The task: among 10 crystals of space group P3m1, find a crystal with a density of 3.9 g/cm³, within 0.1 g/cm³. VASP with optB88-vdW+U calculates one candidate after another.

Each candidate comes with a known mean atomic mass, as listed below:

```
candidate	mean atomic mass (u)
Zn2Pb2Te2SeS	113.9
Zn2Cd2Te2SeS	90.2
Hg3TeS2	132.2
Zn2Hg2Te2SeS	112.3
Cd3TeS2	88.2
Zn3TeS2	64.6
Zn3HgSeS3	71.5
MgZn3SeS3	49.4
Zn2Be2Te2SeS	64.4
Zn3CdSeS3	60.5
```

Earlier results for crystals of space group P3m1 guide the search. In these crystals, the density is mostly higher when the mean atomic mass is higher. The first candidate, Cd3TeS2, gives 5.1 g/cm³. This is too high, so the next candidate has a lower mean atomic mass: MgZn3SeS3, with 49.4 u. It gives 3.9 g/cm³. With this result, the search has found the crystal it needs.